The aim was to find the biaxial strain in the (110) plane at which the volume per atom of MnFe2Ni9 (P4/mmm) reached 10.91 Å³, within 0.03 Å³. This was done with PBEsol calculations in VASP. Runs could be performed only at -1.5, 0, +1.5 and +3 %.

A first run was made at −1.5 % and gave 10.48 Å³.
At this stage the result was too low. It is known that stretching a crystal usually gives it more volume, so the search moved to +1.5 %. There the value was 10.90 Å³.
This was within the tolerance, and the search ended there.